Target ionisation energy for SrCl2 (fluorite): a scan over thickness of a film with (110) faces

The aim is to find the thickness of a film with (110) faces at which the ionisation energy of SrCl2 (fluorite) reaches 6.472 eV, within 0.002 eV. Calculations with SCAN in VASP 6.6.1 answer this. The atomic positions and cell shapes were taken from a prior r2SCAN relaxation. The set of possible settings was limited to 7.3, 12.2, 17.1 and 22 Å.

We begin at 12.2 Å. The result is 6.439 eV.

This undershoots the target. To learn which way to move, we try 22 Å. The result is 6.471 eV. This is close enough to the target value of 6.472 eV. The search therefore ends.